We search 11 crystals that contain palladium for a longitudinal speed of sound of 4.96 km/s, within 0.10 km/s, calculating one candidate at a time with PET-OMat-S in UPET 0.3.1.

The table below gives the known mean atomic mass of every candidate.

| candidate | structure | mean atomic mass (u) |
|---|---|---|
| NiPdRu2Si8 | P2/m | 49.3 |
| In8CoCuPd2 | I4/mmm | 104.5 |
| Ca2CdPd | Amm2 | 74.7 |
| AlPd7 | Fm-3m | 96.5 |
| Pd3Sn2Sb2 | Cm | 114.3 |
| ZrHfAl2Pd2 | P-62m | 89.4 |
| CaZn4Pd | Cmmm | 68.0 |
| ZrInAuPd | P4mm | 127.4 |
| Fe2Ni4PdPt | Pmmm | 81.0 |
| Co3Ni2Pd3 | Pmm2 | 76.7 |
| CoNi2PdB4 | Pm | 40.7 |

The choice is guided by earlier results for crystals that contain palladium, in which a higher mean atomic mass mostly coincides with a lower longitudinal speed of sound. The first candidate is CoNi2PdB4, with a longitudinal speed of sound of 6.89 km/s. Being above the target, this calls for a higher mean atomic mass. ZrHfAl2Pd2, at 89.4 u, gives 4.81 km/s. A straight line through the last two results puts the target at a mean atomic mass of about 85.9 u. Of the remaining candidates, Fe2Ni4PdPt comes nearest (81.0 u) and gives 4.98 km/s. This crystal satisfies the tolerance and is the one looked for, and the search concludes after three runs.